Adjusting the biaxial strain in the (001) plane until AlGa4As5 (I-4) has the wanted band gap

The question is at which biaxial strain in the (001) plane the band gap of AlGa4As5 (I-4) reaches 1.055 eV, within 0.010 eV. I answer it with SCAN calculations in GPAW. I can run the calculations at 0, +0.5, +1 and +1.5 % and at no other settings.

I start at 0 % and get 1.129 eV. The first run was made at an extreme of the available settings, and the value obtained was too high. Only the settings on one side therefore remain, and +1 % is taken next. It gives 0.971 eV. Drawing a straight line through the last two results, I expect the target near +0.47 %. I run the nearest available setting, +0.5 %, and get 1.050 eV. It falls within the tolerance, which ends the search after three runs.